The task is to find the biaxial strain in the (010) plane at which the minimum optical phonon frequency of Si2N2O (Cmc2_1) reaches 185.72 cm⁻¹, within 1.00 cm⁻¹. This is answered by calculations with PBEsol in VASP. The settings for which runs can be made are limited to -3.6, -2.4, -1.2 and 0 %. Values between or beyond these cannot be calculated.

At −3.6 %, the first calculation yields 200.48 cm⁻¹. The first run, at the extreme setting, gave a value that was too high, which leaves only one direction open. The run at −2.4 % comes next and yields 191.48 cm⁻¹.

Drawing a straight line through the last two points puts the target near −1.6 %. The next run is therefore made at −1.2 %, the nearest available setting, and gives 185.31 cm⁻¹. This lies within the tolerance of the target value, and no further runs are needed.